The question here is at which biaxial strain in the (0001) plane the transverse speed of sound of CaGaSiH (P3m1) reaches 3.51 km/s, within 0.01 km/s. I answered it with PBEsol calculations in Quantum ESPRESSO. Results can be computed for -3, -1.5, 0, +1.5 and +3 %, but not for any other setting.

At 0 %, the first run gives 3.59 km/s. The first result is too high. It is not yet clear which way to go. To find out, a run at -1.5 % follows. It gives 3.65 km/s. Following a straight line through the last two points, the target lies near +2.0 %. The next run is therefore at +1.5 %. It gives 3.52 km/s. This result is within the tolerance of the target. The search ends here.

The following table gives each run in the order of calculation.

| strain (%) | transverse speed of sound (km/s) |
|---|---|
| 0 | 3.59 |
| -1.5 | 3.65 |
| 1.5 | 3.52 |